For SiGeO4 (P321), which biaxial strain in the (0001) plane gives a volume per atom of 17.344 Å³, within 0.060 Å³? I find out by running PBEsol calculations in Quantum ESPRESSO. Runs are available at -2, -1, 0, +1 and +2 % and at no other setting.

Starting at 0 %, I obtain 16.757 Å³. The value so far is too low. Since stretching a crystal usually gives it more volume, I know which side to search on, and I try +2 % next. It gives 17.338 Å³. This is within the tolerance of the target, so I stop here after two runs.